## Picking, from crystals that contain bismuth, a crystal with a chosen shear modulus

Suppose a shear modulus of 49.4 GPa is required, within 2.0 GPa. Which of 12 crystals that contain bismuth provides it? We calculate candidates one at a time, using SIESTA with PBEsol. Earlier calculations give the following values of formation energy for the candidates.

```
candidate          formation energy (eV/atom)
ScBi (rock salt)                      -0.7247
AlIn3Bi2P2 (R3m)                       0.0136
CuBiO2 (R-3m)                         -0.8204
Bi4PBrO4 (C2/m)                       -0.9467
BiCN2F (Cmcm)                         -0.5608
Li9BiSb2 (Immm)                       -0.6323
Li3Bi (P6_3/mmc)                      -0.5387
KRu2BiO6 (P4/mmm)                     -1.2556
BiO2 (fluorite)                       -0.9615
GaInBiAs (Pmm2)                       -0.0493
NiPdBi2 (P-3m1)                       -0.0720
Sc3BiO6 (R3)                          -3.0933
```

Among crystals that contain bismuth, earlier results show that the shear modulus is mostly lower where the formation energy is higher. This rule guides the search.

A first calculation on ScBi returns 34.0 GPa. As the value falls short of the target, the next candidate should have a lower formation energy. This is KRu2BiO6, at -1.2556 eV/atom, which gives 80.2 GPa. Next, a linear estimate gives a formation energy of about -0.9017 eV/atom, and Bi4PBrO4, with -0.9467 eV/atom, is the closest candidate left. It gives 35.3 GPa. A straight line through the last two results puts the target at a formation energy of about -1.0437 eV/atom. Of the remaining candidates, BiO2 (-0.9615 eV/atom) comes nearest and gives 48.9 GPa. This is the crystal we were looking for, so the search ends.